### Target band gap of SrZrO3 (cubic perovskite): determination of the biaxial strain in the (111) plane

Calculations with AM05 in Elk determine the biaxial strain in the (111) plane at which the band gap of SrZrO3 (cubic perovskite) comes to 2.854 eV, within 0.020 eV. Geometries come from a prior relaxation with PBE. The accessible settings are limited to 0, +1, +2 and +3 %.

The first run, at 0 %, gives 3.255 eV. With the first run at an extreme setting giving too high a value, the search can continue on one side only. It continues with +2 %, which gives 2.998 eV. By a straight line through the last two results, the target lies at about +3.1 %. Run at the nearest setting, +3 %: 2.857 eV. The target 2.854 eV is met within the tolerance, which ends the search after three runs.

Below, the same runs appear in the order in which they were carried out.

| strain (%) | band gap (eV) |
|---|---|
| 0 | 3.255 |
| 2 | 2.998 |
| 3 | 2.857 |